This entry follows a search through 12 crystals of space group R-3m for an isotopically pure lattice thermal conductivity at 300 K of 15.43 W/(m K), within 0.60 W/(m K). Each candidate is calculated in turn with PET-OMAD-S, using UPET 0.3.1. The table below lists the transverse speed of sound of each candidate, as found in earlier calculations.

```json
[
  {"candidate": "RbLuTe2", "transverse speed of sound (km/s)": 1.577},
  {"candidate": "CsBiTe2", "transverse speed of sound (km/s)": 1.374},
  {"candidate": "YTlTe2", "transverse speed of sound (km/s)": 1.710},
  {"candidate": "InAlN2", "transverse speed of sound (km/s)": 4.406},
  {"candidate": "Mg2GaIn3O8", "transverse speed of sound (km/s)": 3.158},
  {"candidate": "ScGaN2", "transverse speed of sound (km/s)": 4.112},
  {"candidate": "NaTlO2", "transverse speed of sound (km/s)": 2.213},
  {"candidate": "YSc2InN4", "transverse speed of sound (km/s)": 4.382},
  {"candidate": "RbLuSe2", "transverse speed of sound (km/s)": 2.034},
  {"candidate": "CaMgO2", "transverse speed of sound (km/s)": 4.897},
  {"candidate": "NaCoO2", "transverse speed of sound (km/s)": 4.082},
  {"candidate": "KLaS2", "transverse speed of sound (km/s)": 2.333}
]
```

Earlier results for crystals of space group R-3m show that those with a higher transverse speed of sound mostly have a higher isotopically pure lattice thermal conductivity at 300 K. This helps decide which candidate to try next.

Starting with RbLuSe2, we get 2.95 W/(m K). Too low. We move to a higher transverse speed of sound and try NaCoO2 (4.082 km/s), which gives 30.88 W/(m K). From the last two results, a straight line suggests a transverse speed of sound of roughly 2.949 km/s. We try Mg2GaIn3O8 (3.158 km/s), the nearest remaining, and get 15.51 W/(m K). That matches the target of 15.43 W/(m K), so the search ends here.